The question is which of 16 films with (11-20) faces has an ionisation energy of 5.40 eV, within 0.08 eV. The ionisation energy is calculated with LAK in VASP, for one candidate at a time. The structures used here come from an earlier relaxation with PBEsol. The table below lists the band gap of each candidate. These values come from earlier calculations.

```json
[
  {"candidate": "MgO(11-20)", "crystal structure": "P6_3/mmc", "film": "5.2 Å", "band gap (eV)": 3.456},
  {"candidate": "BaAgBi(11-20)", "crystal structure": "P6_3/mmc", "film": "9.8 Å", "band gap (eV)": 0.408},
  {"candidate": "Al2Ga3Sb5(11-20)", "crystal structure": "R3m", "film": "8.7 Å", "band gap (eV)": 0.917},
  {"candidate": "ScAlN2(11-20)", "crystal structure": "–", "film": "8 Å, Al at the surface", "band gap (eV)": 1.156},
  {"candidate": "BiSb(11-20)", "crystal structure": "R3m", "film": "11.1 Å", "band gap (eV)": 0.170},
  {"candidate": "HgCdTe2(11-20)", "crystal structure": "R3m", "film": "6.9 Å", "band gap (eV)": 1.306},
  {"candidate": "Rb3Sr3C3S2O7F3(11-20)", "crystal structure": "–", "film": "8 Å, S at the surface", "band gap (eV)": 3.484},
  {"candidate": "MgZnNF(11-20)", "crystal structure": "P-6m2", "film": "7.0 Å", "band gap (eV)": 1.697},
  {"candidate": "LiAg2BrCl2(11-20)", "crystal structure": "P3m1", "film": "5.8 Å", "band gap (eV)": 2.641},
  {"candidate": "Hg2SeS(11-20)", "crystal structure": "P3m1", "film": "8.5 Å", "band gap (eV)": 1.237},
  {"candidate": "AlGaInAs3(11-20)", "crystal structure": "P3m1", "film": "8.2 Å", "band gap (eV)": 1.542},
  {"candidate": "Al2PN(11-20)", "crystal structure": "P3m1", "film": "6.9 Å", "band gap (eV)": 2.190},
  {"candidate": "Al2SbP(11-20)", "crystal structure": "P3m1", "film": "8.2 Å", "band gap (eV)": 1.661},
  {"candidate": "GaIn4SbAs4(11-20)", "crystal structure": "R3m", "film": "4.3 Å", "band gap (eV)": 1.716},
  {"candidate": "Si3Sn(11-20)", "crystal structure": "P3m1", "film": "8.0 Å, H-capped", "band gap (eV)": 2.037},
  {"candidate": "Cs2BrCl(11-20)", "crystal structure": "R-3m", "film": "7.5 Å", "band gap (eV)": 4.320}
]
```

Earlier results for films with (11-20) faces show that those with a larger band gap mostly have a higher ionisation energy. This guides the choice. The search begins with LiAg2BrCl2(11-20), which gives 6.67 eV. This is too high. So the next candidate should have a smaller band gap. It is Al2Ga3Sb5(11-20), with a band gap of 0.917 eV. It gives 4.80 eV. A linear estimate from the last two results places the target near a band gap of 1.470 eV. The closest remaining candidate is AlGaInAs3(11-20) (1.542 eV). It gives 5.37 eV. That matches the target. No further crystal needs to be checked.